### Screening crystals that contain tantalum for a target elastic constant C11

The search covers 16 crystals that contain tantalum, and ends when a candidate with an elastic constant C11 of 462.0 GPa, within 10.0 GPa, is found. Each PET-OMAD-S calculation is done in UPET.

For reference, the table below lists the mean nearest-neighbour distance of every candidate from previous calculations.

```
candidate	structure	mean nearest-neighbour distance (Å)
Ti2TaNbN4	R3m	2.125
Ta3Nb3Al2	R32	2.649
Hf2TaC2N	P3m1	2.232
TaV4Si3	I4/mcm	2.445
TaAl7Rh3W	P312	2.666
TaMo2	I4/mmm	2.725
TaSi4C5	R3m	1.915
Ti2TaRu3	P4/mmm	2.656
TaNb2N3	R32	2.212
TaSi2	P6_422	2.565
TaPdGe	P4/nmm	2.577
TiTaMo2	Heusler	2.740
HfTaAlC	P-3m1	2.365
TaWN	P4/nmm	2.183
TaNb2P3	P-3m1	2.494
TaVWC3	P3m1	2.136
```

Among crystals that contain tantalum, a larger mean nearest-neighbour distance has mostly gone with a lower elastic constant C11 in earlier results. The search uses this to pick the next candidate.

Starting with TaNb2P3, the result is 240.7 GPa.

Since this lies below the target, the next candidate is Ti2TaNbN4, with a smaller mean nearest-neighbour distance of 2.125 Å. It gives 458.9 GPa.

That matches the target of 462.0 GPa, and the search stops after two runs.